# The band gap of crystals of space group R3c compared with a target value

Using WC in GPAW, we calculate the band gap of 8 crystals of space group R3c one by one until one reaches 2.729 eV, within 0.090 eV. Earlier calculations give the volume per atom for every candidate, as listed below.

| candidate | volume per atom (Å³) |
|---|---|
| HfZnO3 | 11.5 |
| ScGaO3 | 10.7 |
| ZnGeO3 | 9.6 |
| AlInS3 | 19.3 |
| ScAlO3 | 9.8 |
| AlGaO3 | 9.3 |
| SiPbS3 | 26.6 |
| NaNbO3 | 11.9 |

To choose among the candidates, we use what earlier results for crystals of space group R3c show: a larger volume per atom mostly comes with a smaller band gap.

For ScAlO3, the first candidate, the calculated band gap is 4.742 eV. The value is too high. A larger volume per atom should help, so AlInS3 (19.3 Å³) is next. Its result is 1.557 eV. That is too low, so the next candidate has a smaller volume per atom: HfZnO3, with 11.5 Å³. It gives 3.522 eV. Since the result lies above the target, we turn to a crystal with a larger volume per atom. This is NaNbO3, at 11.9 Å³, and it gives 2.843 eV. The search stops here without a result. Applied to the results so far, the rule used in this search narrows the volume per atom of the wanted crystal to the interval from 11.9 Å³ to 19.3 Å³. No untried candidate lies in that interval. The closest computed value is 2.843 eV, which is that of NaNbO3.